Our target is a density of 6.072 g/cm³ for NaRhO2 (R-3m), within 0.007 g/cm³, and the setting to vary is the biaxial strain in the (0001) plane. Each run is a PBEsol calculation in VASP 6.6.1. Any answer has to come from a short list, since runs are available at -0.75, 0, +0.75 and +1.5 % and nowhere in between.

The first run, at -0.75 %, gives 6.168 g/cm³.

So far the value is too high. Since stretching a crystal usually lowers its density, the next setting to try is +0.75 %, which gives 6.069 g/cm³. Close enough to the target of 6.072 g/cm³, that result ends the search.